Which of 14 crystals of three elements has a band gap of 6.2 eV, within 0.2 eV? Candidates are calculated one by one with HSE06@PBE in GPAW 26.7.0. Before this step, each structure was relaxed with r2SCAN.

Mean atomic mass, already available, per candidate:

| candidate | structure | mean atomic mass (u) |
|---|---|---|
| Cs3PtF5 | P4/mbm | 76.53 |
| La2Zr2O7 | Fd-3m | 52.02 |
| Al6Sb5P | Pm | 66.81 |
| Si3Sn3N8 | C2 | 39.46 |
| Si7Ge4Sn | Cm | 50.49 |
| Y3CCl5 | P-62m | 50.66 |
| Cd2TeS | Pmn2_1 | 96.12 |
| PbSe2O5 | P2_1/c | 55.64 |
| GeSnO4 | Cmmm | 42.56 |
| NaBrO3 | P2_13 | 30.18 |
| SnSeS | Imma | 76.58 |
| ZnCd3S4 | Pm | 66.36 |
| K2ReBr6 | Fm-3m | 82.65 |
| NaGeI3 | cubic perovskite | 95.26 |

Guide for the selection: in earlier results for crystals of three elements, mean atomic masses and band gaps mostly move in opposite directions.

1. The first crystal calculated is Al6Sb5P, with a band gap of 1.2 eV.
2. This lies below the target. A crystal with a lower mean atomic mass is tried next: NaBrO3, at 30.18 u. The result is 6.3 eV.

That matches the target of 6.2 eV, so this crystal is the answer. Search closed after two runs.